The question addressed here is which pressure yields a lattice parameter c of 3.5602 Å for ZrHf3O8 (Cmmm), within 0.0030 Å. It is answered by MACE-MPA-0 calculations in MACE. The set of settings for which runs are possible is limited to 0, 5, 10 and 15 GPa.

Starting at 0 GPa, the calculation yields 3.6055 Å. Because pressure usually shortens the lattice parameters, and the current value is too high, the search was moved to 5 GPa. There, 3.5820 Å was obtained.

A linear estimate from the last two runs places the target at about 9.6 GPa. The calculation is therefore performed at 10 GPa, the closest available setting, and yields 3.5606 Å. The result therefore agrees with the target of 3.5602 Å within the tolerance, so no further runs were made. In total, three runs were required.